Which of these 14 crystals that contain zinc has a band gap of 1.136 eV, within 0.070 eV? To find out, we calculate the band gap candidate by candidate, with PBEsol in Quantum ESPRESSO 7.5. Before these calculations, the structures were relaxed with a different method, PBE. The following table shows the mean atomic mass for all candidates, taken as known.

| candidate | structure | mean atomic mass (u) |
|---|---|---|
| ZnF2 | Pbcn | 34.46 |
| ZnCr2S4 | spinel | 42.52 |
| Zn5PbSe3S3 | P3m1 | 72.27 |
| MgZnSe2 | R-3m | 61.91 |
| ZnO | rock salt | 40.69 |
| ZnCd3Se2S2 | Pm | 78.08 |
| ZnHg4S5 | R3m | 102.80 |
| MgZnO2 | Pmn2_1 | 30.42 |
| ZnGeN2 | Pna2_1 | 41.51 |
| ZnInNiSb | P3m1 | 90.16 |
| CdZnS2 | P3m1 | 60.48 |
| ZnPb2TeS2 | I4mm | 111.92 |
| La2MgZn | P4/mmm | 91.88 |
| ZnCd3Hg2Se5S | P3m1 | 102.56 |

The choice is guided by what earlier results show for crystals that contain zinc. Within this group, a higher mean atomic mass mostly comes with a smaller band gap.

1. Our starting candidate is ZnCd3Hg2Se5S. Its band gap turns out to be 0.000 eV.
2. We are below the target, and a crystal with a lower mean atomic mass comes next: Zn5PbSe3S3, at 72.27 u. Its result is 0.704 eV.
3. From a linear estimate based on the last two runs, the target should lie at a mean atomic mass near 53.68 u. The closest candidate left is CdZnS2, with 60.48 u. Its result is 1.164 eV.

This is close enough to the target, so we have found the crystal in question.